The target is a band gap of 1.03 eV for GeSe (single layer), with a tolerance of 0.02 eV. The setting varied is the share of Se replaced by Te. Each run uses SCAN in VASP. Structural relaxation was done separately, using PBE. Only the settings 0, 25, 50, 75 and 100 % were available for the runs.

At 75 %, the calculation yields 0.90 eV.

The target is higher than this. A second point at 50 % is taken to find the direction. It returns 1.04 eV.

The result is within the tolerance. No further runs are needed.

An interpolation between the runs places an exact value of 1.03 eV near 51.8 %.